To answer at which pressure the c-axis Drude plasma energy of NiS (NiAs type) reaches 5.63 eV within 0.01 eV, runs with r2SCAN in the unnamed code are carried out. Within this work, runs are possible at 0, 5, 10 and 15 GPa and at no other settings.

Starting at 0 GPa, the calculation gives 5.57 eV.

Because the opening run already used the outermost setting and came out too low, the search could move in one direction only. The next run used 5 GPa, with the result 5.64 eV.

This is within the tolerance, so the search ends here.

Between the runs, interpolation places exactly 5.63 eV at about 4.29 GPa.